# Selecting among crystals of space group Fm-3m by density

The aim is to identify one of 11 crystals of space group Fm-3m with a density of 3.5 g/cm³, accurate to 0.2 g/cm³, and r2SCAN calculations in the unnamed code are carried out candidate by candidate.

The mean atomic mass of every candidate is already known and is listed in the following table.

```
candidate  mean atomic mass (u)
Sr2CdWO6                  56.75
LiOsGe2O6                 43.84
Ta3W                     181.67
BaSrZr2O6                 50.34
K2AgSbCl6                 52.05
Cs2InAgF6                 60.25
Ba2LaTaO6                 69.05
CaMg3                     28.25
Ba2ZrSnO6                 58.06
Ca2LiReO6                 36.93
K2InAgCl6                 51.36
```

The choice of candidates was guided by earlier results for crystals of space group Fm-3m, in which a higher mean atomic mass is mostly accompanied by a higher density.

1. Calculated first, Sr2CdWO6 has a density of 6.8 g/cm³.
2. Too high a result leads next to CaMg3, whose mean atomic mass of 28.25 u is lower, and the calculation gives 1.8 g/cm³.
3. A straight line through the last two results puts the target at a mean atomic mass of about 37.94 u. Of the remaining candidates, Ca2LiReO6 comes nearest with 36.93 u, and it gives 5.5 g/cm³.

Taken together, the results obtained so far and the rule that guided the search place the desired crystal at a mean atomic mass between 28.25 u and 36.93 u, yet none of the untried candidates falls within that window. The closest value came from CaMg3, at 1.8 g/cm³.